Choice of biaxial strain in the (0001) plane for a target mean nearest-neighbour distance in ZnCdHg2Te2S2 (P3m1)

For ZnCdHg2Te2S2 (P3m1), the mean nearest-neighbour distance is to be brought to 2.5133 Å, within 0.0020 Å, by choice of biaxial strain in the (0001) plane. Each run is a calculation with LDA in VASP. Only the following settings are available for calculation: -2, -1, 0, +1 and +2 %.

The search begins at −1 %, where the value is 2.4968 Å. The last result is too low, and stretching a crystal usually moves its atoms apart. Accordingly, 0 % is tried next. It yields 2.5048 Å.

A line through the last two points meets the target at about +1.1 %. The run at +1 %, the nearest setting, yields 2.5128 Å. The deviation from the target 2.5133 Å is within the tolerance. The search ends here.